### Screening of crystals of space group P4/mmm by volume per atom

Which of 15 crystals of space group P4/mmm has a volume per atom of 12.600 Å³, within 0.400 Å³? The volume per atom is calculated for one candidate at a time, with PBEsol in SIESTA. Known values of the mean atomic mass for the candidates are given in the following table.

```
candidate  mean atomic mass (u)
NaZn4As3                  63.66
Mn2CoAu                   91.44
LiHf2AlO6                 48.69
LiCu4Sb2P                 66.95
Mn6ZnGeC2                 49.17
LaYAl2O6                  37.78
ZnCo2Si                   52.83
ZrNbN2                    53.04
BaSnSO2                   64.02
Ba2GaSbO6                 56.21
Ti2CN                     30.44
Ru2SnPbO6                 62.40
Mn2Ni9Pt                  69.43
GeSnSe2                   87.32
LiZr2AlO6                 31.24
```

In the earlier results for crystals of space group P4/mmm, the volume per atom was mostly larger for crystals whose mean atomic mass is higher. This trend guided the order in which candidates were examined.

1. Mn2CoAu is calculated first. A volume per atom of 13.668 Å³ is obtained.
2. A crystal with a lower mean atomic mass is required, as the last value is too high. GeSnSe2, whose mean atomic mass is 87.32 u, yields 24.768 Å³.
3. With GeSnSe2, the search moves away from the target, contrary to the rule of thumb. The mean atomic mass is therefore not decisive on its own. The search is continued. Since the value is too high, a candidate with a lower mean atomic mass is chosen. LaYAl2O6 (37.78 u) gives 10.405 Å³.
4. A straight line through the last two results puts the target at a mean atomic mass of about 45.35 u. Of the remaining candidates, LiHf2AlO6 comes closest with 48.69 u, and it gives 12.807 Å³.

The target of 12.600 Å³ is matched within the tolerance by this crystal, and the search was closed after four runs.